The task is to find a biaxial strain in the (001) plane for SiC (zinc blende). At that biaxial strain in the (001) plane, the minimum direct gap should be 4.40 eV, within 0.01 eV. Calculations with LDA in Elk 10.4.9 answer this. The structures came from an earlier relaxation. That relaxation used PBEsol. The settings at which a calculation may be performed are restricted to 0, +1.5, +3 and +4.5 %.

A first calculation at 0 % gives 4.51 eV. An end setting was tried first, and the value was too high. The remaining settings all lie on one side of it. Next comes +3 %, which gives 4.41 eV. The target is met within the tolerance. That ends the search after two runs.